We now ask at which pressure the band gap of Si2GeN4 (Pm) reaches 3.5 eV, to within 0.1 eV, and we answer this with calculations using rev-vdW-DF2 in VASP 6.6.1. The geometries entering these calculations come from a prior relaxation with PBE. In answering this, we are restricted to the settings at which a run can be made, namely 0, 5, 10 and 20 GPa.

The first run, at 5 GPa, gives 3.7 eV. Since the result is too high and one point does not reveal the direction, we try 20 GPa next and obtain 4.1 eV.

The straight line through the two most recent runs crosses the target at about -2.5 GPa. Taking the closest available setting, 0 GPa, we find 3.5 eV. That falls within the tolerance, so no further runs are needed, and the search is complete after three runs.